Calculations with GLLB-SC (GPAW) were used to establish which pressure brings the minimum direct gap of ZnTe (P6_3mc) to 2.527 eV, with a tolerance of 0.030 eV. The geometries used here come from an earlier relaxation with PBEsol. At 0, 2, 4 and 6 GPa, and at no other setting, runs could be performed.

A value of 2.106 eV is obtained in the first run, at 0 GPa. The first run was made at one end of the available range, and its result was too low. Only settings on one side of it therefore remain, and the next run uses 2 GPa, which gives 2.336 eV. Next, 4 GPa is chosen as the available setting nearest to 3.7 GPa, where a straight line through the last two results meets the target. It gives 2.541 eV. That is close enough to 2.527 eV, and the search concludes after three runs.